I want the pressure at which Mg4ZnCdO6 (P2/m) has a minimum direct gap of 3.04 eV, to within 0.03 eV. To find it, I run PBEsol calculations in VASP. Only the following settings can be computed: 0, 4, 8, 12 and 16 GPa.

I start at 8 GPa, which gives 2.80 eV. Since the result is too low and a single run shows no direction, I add a run at 0 GPa. It yields 2.53 eV. From the last two points, a straight line gives roughly 15.1 GPa. The closest setting I can use is 16 GPa, and it gives 3.03 eV. That is within tolerance: 16 GPa gives 3.03 eV. I made three runs to get here.